Finding a target formation energy among crystals that contain lead

The runs below search 15 crystals that contain lead for one whose formation energy is -0.2457 eV/atom, allowing 0.0300 eV/atom either way. Each run covers one candidate and uses PET-OMAD-S in UPET.

The following table collects the mean nearest-neighbour distance of the candidates, as found in earlier calculations.

| candidate | structure | mean nearest-neighbour distance (Å) |
|---|---|---|
| CdAg5Pb2 | Pmm2 | 2.90 |
| LaScPb | I4/mmm | 3.17 |
| Pb4Te2SeS | Pm | 2.94 |
| CdPbAs2 | Aem2 | 2.64 |
| Ag2PbAsP | P4mm | 2.69 |
| CaPbH4 | Pmn2_1 | 2.24 |
| Si7Pb | R3m | 2.38 |
| CaPbS2 | R-3m | 2.86 |
| Si9Pb | C2 | 2.50 |
| GePb3C2 | Cmc2_1 | 2.38 |
| Ge2SnPbBi4Te10 | P1 | 2.95 |
| SnPbSe2 | P4/mmm | 3.01 |
| YGaPb | half-Heusler | 2.97 |
| Sn2Pb2TeSeS2 | Pm | 2.82 |
| Pb6Te5Se | P2/m | 3.16 |

Among crystals that contain lead, earlier results suggest that the formation energy mostly falls as the mean nearest-neighbour distance rises. The search uses this to choose the next candidate.

The first candidate is Pb6Te5Se, and its formation energy comes out as -0.3937 eV/atom. Too low, so the next choice is SnPbSe2, whose mean nearest-neighbour distance is smaller (3.01 Å). The result is -0.4834 eV/atom. Contrary to the rule of thumb, SnPbSe2 moved the result away from the target. The mean nearest-neighbour distance alone does not decide the outcome, and the search goes on. To bring the result up, the search picks a crystal with a smaller mean nearest-neighbour distance: CdAg5Pb2 (2.90 Å). It gives 0.0528 eV/atom. A linear estimate from the last two results places the target near a mean nearest-neighbour distance of 2.96 Å. The closest remaining candidate is Ge2SnPbBi4Te10, at 2.95 Å. It gives -0.1661 eV/atom. That is above the target. The next candidate therefore has a larger mean nearest-neighbour distance: YGaPb, at 2.97 Å, which gives -0.2603 eV/atom. This crystal meets the target of -0.2457 eV/atom, which ends the search.